The volume per atom of Ga3AsP2 (P-4m2) as a function of strain along [100] under uniaxial stress

The question for Ga3AsP2 (P-4m2) is which strain along [100] under uniaxial stress puts its volume per atom at 21.08 Å³, allowing 0.01 Å³ either way. We find out with PBEsol calculations in VASP 6.6.1. Calculations were possible only at 0, +0.75, +1.5 and +2.25 %.

The first run, at +0.75 %, gives 20.99 Å³. The value so far is too low. Since stretching a crystal usually gives it more volume, the next setting should lie on the side that corrects this, so we try +2.25 %, which gives 21.16 Å³.

Drawing a straight line through the last two results, we expect the target at about +1.54 %. The nearest setting we can use is +1.5 %. It gives 21.08 Å³. That is close enough to the target of 21.08 Å³, and the search stops after three runs.